Biaxial strain in its plane as a control on the film height of Bi2TeSeS (single layer)

This section traces a search for the biaxial strain in its plane at which the film height of Bi2TeSeS (single layer) equals 7.05 Å, within 0.01 Å, based on PET-OMat-S calculations performed in UPET 0.3.1. Calculations are available only at the following settings: -1.5, -0.75, 0, +0.75 and +1.5 %.

The search opens with a run at 0 %, which gives 7.13 Å. The value lies above the target. Since one run alone cannot show the direction, we try +1.5 % next and obtain 6.99 Å. From a linear estimate based on the last two runs, the target should lie near +0.86 %. A run at the nearest available setting, +0.75 %, gives 7.06 Å. The value falls within the tolerance, and the search stops here, having used three runs.